The density of crystals of space group C2/m that contain nitrogen and the search for a match

Can one of 11 crystals of space group C2/m that contain nitrogen reach a density of 11.298 g/cm³? A match within 0.300 g/cm³ counts. We test candidates one after another with MACE-MPA-0, run in MACE. The table below gives the mean atomic mass of each candidate, which is known in advance.

| candidate | mean atomic mass (u) |
|---|---|
| La2Sc8AlInN12 | 39.47 |
| Sc3AlN4 | 27.23 |
| Ta2Cr2CN3 | 64.99 |
| AlGaInN3 | 42.26 |
| Ti4AlN5 | 28.85 |
| Sc4AlInN6 | 33.81 |
| Sr2InSbN4 | 58.48 |
| Sc5B2N7 | 24.60 |
| Zr4CN3 | 52.37 |
| Sc2C3N6 | 19.09 |
| Hf6CN5 | 96.08 |

Earlier results for crystals of space group C2/m that contain nitrogen show a pattern. Those with a higher mean atomic mass mostly have a higher density. This guides the choice of the next candidate. AlGaInN3 comes first. It gives 6.754 g/cm³. The result is below the target. We turn to a crystal with a higher mean atomic mass: Ta2Cr2CN3, at 64.99 u. Its result is 11.414 g/cm³. The result is within the tolerance of the target value. This crystal is the answer.